The question is which of 12 crystals that contain sulfur has a minimum direct gap of 1.31 eV, within 0.05 eV. The minimum direct gap is calculated with r2SCAN+D4 in the unnamed plane-wave code, one candidate at a time.

Here are the formation energies of the candidates, taken from calculations done before:

| candidate | formation energy (eV/atom) |
|---|---|
| KAuS (Cmcm) | -0.88 |
| AlAgS2 (P6_3/mmc) | -0.92 |
| Bi2TeSeS (R3m) | -0.35 |
| BaSrCu2S2F2 (P4mm) | -2.33 |
| K3SI (R3) | -1.44 |
| AlAgSiS4 (I-4) | -0.90 |
| Ga2SiS (I-42d) | -0.36 |
| Bi2SBr2O (P-4m2) | -0.85 |
| Bi2SI2O (P-4m2) | -0.72 |
| ZnBe3TeSe2S (Cm) | -0.82 |
| Bi2SCl2O (P-4m2) | -0.93 |
| CuInS2 (P6_3/mmc) | -0.57 |

Looking at earlier results for crystals that contain sulfur, the ones with a higher formation energy mostly show a smaller minimum direct gap, so the formation energy serves as a guide in the choice. The calculation for Ga2SiS, the first candidate, gives 1.95 eV. Too high. A higher formation energy should help, so Bi2TeSeS is next, with a formation energy of -0.35 eV/atom, and it gives 1.32 eV. So this crystal is the one, found after two runs.